Picking a crystal with a given minimum direct gap from crystals of space group P4mm that contain oxygen

This search goes through 12 crystals of space group P4mm that contain oxygen to find one with a minimum direct gap of 0.5 eV, within 0.1 eV. The minimum direct gap is calculated for one candidate at a time, using LDA in Quantum ESPRESSO 7.5. Earlier calculations give the volume per atom for each candidate:

<table>
<tr><th>candidate</th><th>volume per atom (Å³)</th></tr>
<tr><td>MgSnO2</td><td>16.7</td></tr>
<tr><td>SrSnO2</td><td>15.9</td></tr>
<tr><td>Na6Cr2BrClO8</td><td>15.1</td></tr>
<tr><td>CsYO2</td><td>19.9</td></tr>
<tr><td>SrTiO3</td><td>11.4</td></tr>
<tr><td>KNbO3</td><td>12.4</td></tr>
<tr><td>Sr2ZrTiO6</td><td>12.7</td></tr>
<tr><td>CsLaO2</td><td>20.5</td></tr>
<tr><td>BaTiO3</td><td>12.4</td></tr>
<tr><td>CaSnO2</td><td>16.5</td></tr>
<tr><td>CaTiO3</td><td>11.2</td></tr>
<tr><td>ZrTiSn2O6</td><td>12.9</td></tr>
</table>

Earlier results for crystals of space group P4mm that contain oxygen show that those with a larger volume per atom mostly have a smaller minimum direct gap. We use that to pick the next candidate. Starting with SrTiO3, we get 2.2 eV. Too high, so the next candidate should have a larger volume per atom. We take CsYO2 (19.9 Å³) and get 0.5 eV. The result falls inside the tolerance, so this crystal is the one we were after.